**Electron affinity across films that contain fluorine**

We look for a crystal among 10 films that contain fluorine with an electron affinity of 3.4 eV. A deviation of up to 0.1 eV is accepted. Each candidate is calculated separately with Quantum ESPRESSO at the PBE level.

Earlier calculations give the mean nearest-neighbour distance of each candidate. The table below lists them.

| candidate | crystal structure | film | mean nearest-neighbour distance (Å) |
|---|---|---|---|
| Cs4RbF5(010) | C2/m | 6.4 Å | 2.8759 |
| CsRbGeF6(110) | F-43m | 9.5 Å | 2.1044 |
| MgZnF4(100) | P-42_1m | 7.1 Å | 1.9755 |
| Al4N3F3(100) | C2 | 16.4 Å | 1.8697 |
| Cd3Cl2F4(111) | – | 10 Å, Cl at the surface | 2.4359 |
| Sr2NF(11-20) | R-3m | 7.6 Å | 2.4379 |
| KYF4(11-20) | R-3m | 8.1 Å | 2.2626 |
| HfAlN2F(11-20) | P-6m2 | 8.3 Å | 1.8655 |
| LaTaN2F2(110) | Cmc2_1 | 7.5 Å | 2.0034 |
| Ca2PbF6(10-10) | P-3m1 | 10.4 Å | 2.3005 |

We pick candidates using earlier results for films that contain fluorine. In that group, a larger mean nearest-neighbour distance mostly means a smaller electron affinity.

The first candidate is Ca2PbF6(10-10). Its electron affinity comes out as 2.1 eV.

Since the value is too low, we look for a smaller mean nearest-neighbour distance. LaTaN2F2(110) has 2.0034 Å. It gives 2.2 eV.

The value falls short. Al4N3F3(100) has a smaller mean nearest-neighbour distance, namely 1.8697 Å. We calculate it and get 3.1 eV.

Below target. The next choice is HfAlN2F(11-20), with a smaller mean nearest-neighbour distance of 1.8655 Å. Its result is 3.5 eV.

This crystal meets the target of 3.4 eV within the tolerance. We stop here, after four runs.